Using GPAW 26.7.0 with PBE+D3(BJ), we locate the pressure at which ReMo3Se4S4 (P3m1) reaches a lattice parameter c of 24.2605 Å to within 0.0400 Å. The available settings are limited to 0, 1, 2 and 4 GPa.

The search begins at 0 GPa, which gives 24.7499 Å.

So far the result is too high. From physics, pressure usually shortens the lattice parameters. This points to 1 GPa, and the run gives 24.4721 Å.

A linear estimate from the last two runs places the target near 1.8 GPa. We run the closest available setting, 2 GPa, and obtain 24.2537 Å.

This lies within the tolerance of the target, and the search ends here.